At which pressure does Al2Ga2Se3S (P3m1) attain a volume per atom of 22.76 Å³, to within 0.10 Å³? This was determined from PBE+D3(BJ) calculations performed with the unnamed code. Calculations are available only at the following settings: 0, 1.5, 3 and 6 GPa.

At 0 GPa, the calculation gives 23.73 Å³.
Because pressure lowers the volume per atom, a value that is too high indicates on which side the target lies. The next run was therefore made at 3 GPa and yielded 21.99 Å³.
Drawing a straight line through the two most recent runs gives an estimate of about 1.7 GPa. The nearest setting available is 1.5 GPa, which yields 22.71 Å³.
At 1.5 GPa, the result of 22.71 Å³ lies within the tolerance, and the search ends after three runs.

The calculations described above are listed in the following table in the order in which they were performed.

| pressure (GPa) | volume per atom (Å³) |
|---|---|
| 0 | 23.73 |
| 3 | 21.99 |
| 1.5 | 22.71 |